**Selecting from crystals of four elements by maximum zone-centre phonon frequency without LO shift**

The question is this. Which of 13 crystals of four elements has a maximum zone-centre phonon frequency without LO shift of 376 cm⁻¹, within 30 cm⁻¹? The maximum zone-centre phonon frequency without LO shift is calculated for one candidate at a time, with MACE-MPA-0 in MACE.

The volume per atom of each candidate is known from earlier calculations. The values are listed below.

```
candidate,volume per atom (Å³)
MgHgSn2As4 (I-4),29.1
MgIn2SbP (P6_3mc),26.9
KLaZnH6 (P3m1),11.2
TaRuSn2O6 (Pmm2),13.6
La2Ag2Si3O10 (I4/mmm),11.4
Ta2V3CN4 (P3m1),9.8
NiCuSe2S2 (P2/m),17.6
TiCr2MoN4 (P2/m),9.1
MgIn2GeO6 (P-6m2),12.3
Ga5SbAs4P2 (R3),23.8
ScBiSeO2 (I4mm),17.2
Sc2Al4FeGe2 (I4/mmm),17.2
CuPtRuMo9 (P4mm),15.3
```

Earlier results for crystals of four elements show a pattern. Those with a larger volume per atom mostly have a lower maximum zone-centre phonon frequency without LO shift. This guides the choice of candidates.

1. The search starts with La2Ag2Si3O10, which gives 903 cm⁻¹.
2. Too high. We move to a larger volume per atom and select Ga5SbAs4P2, with 23.8 Å³. There the value is 320 cm⁻¹.
3. The value is too low. A smaller volume per atom is called for, so NiCuSe2S2 comes next (17.6 Å³). The result is 366 cm⁻¹.

The result matches the target of 376 cm⁻¹. This crystal is the one sought.